### Crystals with the rock-salt structure that contain selenium screened by lattice parameter a

We seek, among 13 crystals with the rock-salt structure that contain selenium, one whose lattice parameter a is 5.5603 Å within 0.0300 Å, calculating the lattice parameter a of one candidate at a time with PBEsol in VASP 6.6.1. The mean atomic mass of each candidate is already known:

<table>
<tr><th>candidate</th><th>mean atomic mass (u)</th></tr>
<tr><td>ZnSe</td><td>72</td></tr>
<tr><td>InSe</td><td>97</td></tr>
<tr><td>MgSe</td><td>52</td></tr>
<tr><td>TbSe</td><td>119</td></tr>
<tr><td>VSe</td><td>65</td></tr>
<tr><td>CuSe</td><td>71</td></tr>
<tr><td>GeSe</td><td>76</td></tr>
<tr><td>YSe</td><td>84</td></tr>
<tr><td>ZrSe</td><td>85</td></tr>
<tr><td>CoSe</td><td>69</td></tr>
<tr><td>LuSe</td><td>127</td></tr>
<tr><td>CdSe</td><td>96</td></tr>
<tr><td>PtSe</td><td>137</td></tr>
</table>

Among crystals with the rock-salt structure that contain selenium, a higher mean atomic mass has mostly gone with a larger lattice parameter a in earlier results. The choice of candidate follows this trend.

First, YSe. Result: 5.6914 Å.

Too high, so a crystal with a lower mean atomic mass is next: ZnSe, with mean atomic mass 72 u. It gives 5.2766 Å.

Linear estimate from the last two results: mean atomic mass about 80 u. Closest remaining candidate: GeSe, at 76 u. Result: 5.5612 Å.

The result matches the target 5.5603 Å, so this is the crystal looked for. The search stops after three runs.